Using LAMMPS 22 Jul 2025 with rigid-ion Morse, we search for the pressure at which BaSc2TiO6 (R32) reaches a density of 4.66 g/cm³, within 0.02 g/cm³. Calculations are available only at the following settings: 0, 2.5, 5 and 10 GPa.

The search begins at 10 GPa, where the result is 4.99 g/cm³.

The value so far is too high. Since pressure raises the density, the next setting should lie on the side this indicates, so we try 2.5 GPa. It gives 4.75 g/cm³.

A straight line through the last two runs reaches the target at about -0.3 GPa. The nearest available setting is 0 GPa, which gives 4.66 g/cm³.

The search therefore ends after three runs, since the result is within the tolerance.